# The minimum direct gap of Tl3AsSe2S (Cm) as a function of strain along [001] under uniaxial stress

The aim here is to find the strain along [001] under uniaxial stress that gives Tl3AsSe2S (Cm) a minimum direct gap of 0.868 eV, within 0.007 eV. I ran the calculations with PBE in the unnamed plane-wave code. Runs can be done at -1.6, -0.8, 0, +0.8 and +1.6 % and at no other setting.

I started at 0 %, which gave 0.943 eV. The result lies above the target, but one run says nothing about the direction, so I added a run at −1.6 %. That gave 0.869 eV. Since this lies within the tolerance, no further runs were needed. The search took two runs in total.